## Locating the target bulk modulus in a screen of crystals of space group Imm2

Goal: find which of 9 crystals of space group Imm2 has a bulk modulus of 51.9 GPa, within 6.0 GPa. Candidates are calculated one at a time with PBEsol in SIESTA.

Earlier calculations have already provided the volume per atom of every candidate:

```
candidate   volume per atom (Å³)
AlCuAg                     14.21
TaNbN2                     10.67
AlGa2Sb3                   29.17
AlGa2As2P                  22.30
AlGa2As3                   23.23
TaNbP2                     15.54
SiGe                       21.65
TaNbSb2                    20.92
GaIn2Sb2As                 30.70
```

For crystals of space group Imm2, earlier results link a larger volume per atom mostly to a lower bulk modulus. The next candidate is chosen accordingly.

TaNbP2 comes first and gives 212.6 GPa.

This is too high, so next is a crystal with a larger volume per atom: AlGa2Sb3, with 29.17 Å³. It gives 52.8 GPa.

That matches the target of 51.9 GPa, so this crystal is the one sought. The search ends after two runs.